Search over pressure for a target density in Al2Co (P-3m1)

To find the pressure at which the density of Al2Co (P-3m1) comes to 4.89 g/cm³ within 0.02 g/cm³, we ran EAM calculations in LAMMPS. Runs were only possible at 0, 2, 4 and 8 GPa.

The first run, at 0 GPa, gave 4.69 g/cm³. Because pressure raises the density and the last result was too low, the next setting followed directly: 4 GPa. Its run gave 4.90 g/cm³. This was within the tolerance, so the search ended after two runs. An interpolation between the runs gave about 3.81 GPa as the setting for exactly 4.89 g/cm³.